Using PBEsol in VASP, we calculate the mean nearest-neighbour distance of 13 crystals that contain tin in sequence until one reaches 2.7435 Å within 0.0400 Å. The table lists each candidate with its known mean atomic mass.

```
candidate   structure  mean atomic mass (u)
CuAuSn         I4/mmm                126.41
Li8SiSnO8        Amm2                 18.35
CdSnO3             Cm                 55.82
PtSnO4           P2/m                 62.96
Cs6ZnSnSe6         Cm                103.96
SrAlSn       P6_3/mmc                 77.77
Zn2SnTeSe2      P-3m1                 89.17
ZrSnS4             Pc                 56.36
LaSnB12        P4/mmm                 27.67
Ag2Au2SnSb       Pmm2                141.69
Zn2SiSnAs4        I-4                 72.16
Ca2HfSnO6       Fm-3m                 47.34
In2AgSn           R3m                114.05
```

For crystals that contain tin, a larger mean nearest-neighbour distance has mostly been found together with a higher mean atomic mass, and the selection relies on this.

For Li8SiSnO8, the first candidate, the mean nearest-neighbour distance comes out as 1.8471 Å.

The result falls short of the target. We turn to Cs6ZnSnSe6, whose mean atomic mass is higher at 103.96 u, and obtain 2.9027 Å.

A linear estimate from the last two results places the target near a mean atomic mass of 91.05 u. The closest remaining candidate, Zn2SnTeSe2 at 89.17 u, yields 2.7559 Å.

The search ends with Zn2SnTeSe2, whose result of 2.7559 Å matches 2.7435 Å after three runs.